Using PBEsol in VASP 6.6.1, we search for the thickness of a film with (110) faces at which the ionisation energy of InAs (zinc blende) lies within 0.010 eV of 4.915 eV. Only the settings 4.3, 8.6, 12.9 and 17.2 Å are open to calculation, so the search proceeds over this list alone.

Our first run is made at 4.3 Å, and it gives 5.107 eV.

The first run sat at the very edge of the available settings, and its value came out too high. That leaves only one direction in which to move, so the next run uses 12.9 Å. The result is 4.870 eV.

Since the target falls between the values at 4.3 Å and 12.9 Å, we try 8.6 Å, a setting in between, and obtain 4.920 eV.

This falls within the tolerance, and with it the search ends after three runs in all.